Which of 10 crystals of space group I-4m2 has a minimum direct gap of 3.6 eV, within 0.1 eV? We calculate the minimum direct gap with PBE in VASP 6.6.1, one candidate at a time.

For each candidate we already have the mean nearest-neighbour distance from previous calculations:

| candidate | mean nearest-neighbour distance (Å) |
|---|---|
| TaInSi2O8 | 1.72 |
| Al5BiSb4 | 2.71 |
| Zn4BeSe5 | 2.42 |
| Al2Ga3Sb5 | 2.69 |
| Al2InN3 | 1.96 |
| Al2Ga3P5 | 2.38 |
| Zr2TiSiO8 | 1.80 |
| Al2Ga3As5 | 2.49 |
| Mg3Te2S | 2.66 |
| Cd2PbSe2S | 2.69 |

Among crystals of space group I-4m2, earlier results suggest that the minimum direct gap is mostly smaller when the mean nearest-neighbour distance is larger. The search makes use of this trend. For Al5BiSb4, the first candidate, the calculated minimum direct gap is 0.8 eV. The value falls short of the target, so we go to a smaller mean nearest-neighbour distance. For Zr2TiSiO8 (mean nearest-neighbour distance 1.80 Å), the result is 3.5 eV. The search ends here, as this crystal matches what we were looking for.